Screening crystals that contain silicon by density

Search across 14 crystals that contain silicon. Target density: 6.13 g/cm³ ± 0.20 g/cm³. Each candidate is run with PBE in VASP.

Mean atomic mass is already known for all candidates:

```
candidate,structure,mean atomic mass (u)
Ti2PdPtSi2,Pmn2_1,75.57
Ta2Si3Ge,P4mm,86.46
Mg3In3SiGe,Pm,64.76
HgSiO3,R32,55.33
ZrTiTa2Ir4Si4,Pm,115.18
Ca2SiO4,I4/mmm,24.61
HfTi2V2Si3,Pmmm,57.55
GeSiO3,cubic perovskite,29.74
Pd6SiGe2,P-6,90.21
Hf2SiGeSe2,P-4m2,102.61
Cu2HgSiSe4,I-4,83.96
ScCuSi,P-62m,45.53
Co3Ni5Si8,Pm,43.43
Si6SnPb9,P3m1,134.50
```

Earlier results on crystals that contain silicon show a trend: where mean atomic mass is higher, density is mostly higher. Candidates are chosen with this in mind.

Starting point GeSiO3, result 5.25 g/cm³. The result is below target, so ScCuSi, with a higher mean atomic mass of 45.53 u, is next. It gives 4.82 g/cm³. Against expectation, ScCuSi lands further from the target. So mean atomic mass is not the only factor. Result too low. Next candidate Mg3In3SiGe, mean atomic mass 64.76 u, higher than before. Result 4.58 g/cm³. Mg3In3SiGe goes the wrong way. Mean atomic mass alone does not decide the outcome. Result too low. Next candidate Cu2HgSiSe4, mean atomic mass 83.96 u, higher than before. Result 5.94 g/cm³. Match found after four runs: this is the crystal that was sought.